## Finding the biaxial strain in the (001) plane that gives ZnHg2Pd (Pmm2) the strain normal to the plane we want

We want the biaxial strain in the (001) plane at which the strain normal to the plane of ZnHg2Pd (Pmm2) reaches −4.9 %, within 0.5 %, and we find it with PBEsol calculations in VASP. The settings we can actually compute are -3, -1.5, +1.5 and +3 %, and that is the full list.

We start at −1.5 % and get 2.2 %.

Right now we are too high. Here the physics helps: a crystal that is stretched in a plane usually gets thinner across it. That points us to +1.5 %, which gives −2.6 %.

A straight line through our last two results says about +2.9 %. We pick +3 %, the setting nearest to it, and get −5.0 %.

That falls inside the tolerance around the target, and we are done after three runs.

The table below lists every run from above, in the order we ran them.

```
strain (%)  normal strain (%)
−1.5                      2.2
1.5                      −2.6
3                        −5.0
```